What biaxial strain in the (10-10) plane gives KIn9CoNi (P-6m2) the wanted in-plane stress

Question: at which biaxial strain in the (10-10) plane does the in-plane stress of KIn9CoNi (P-6m2) reach -1.2 GPa, within 0.2 GPa? I answer it with PBEsol calculations in VASP. My calculations are restricted to -2.4, -1.2, +1.2 and +2.4 %, so the answer has to come from those runs.

Run 1, at +2.4 %, gives 2.1 GPa. The value so far is too high. Since more stretching needs more tensile stress, I moved to +1.2 %, which gives 1.1 GPa.

A straight line through the last two runs reaches the target at about -1.6 %. The nearest available setting is -1.2 %, which gives -1.2 GPa. That is within the tolerance. At -1.2 % the value is -1.2 GPa, reached after three runs.